We looked for the isotropic strain at which the energy above the undeformed crystal of GaN (wurtzite) comes to 50 meV/atom, allowing a tolerance of 2 meV/atom. Each run used PBEsol in the unnamed plane-wave code. Bear in mind that we can only look at +0.6, +1.2, +1.8, +2.4 and +3 %, since those are the settings for which runs can be done here.

Starting from +2.4 %, the first result is 32 meV/atom.

The value so far is too low. Since the energy rises as the crystal is deformed further, the next setting to try is +3 %, which gives 49 meV/atom.

That meets the target within the tolerance, which ends the search after two runs.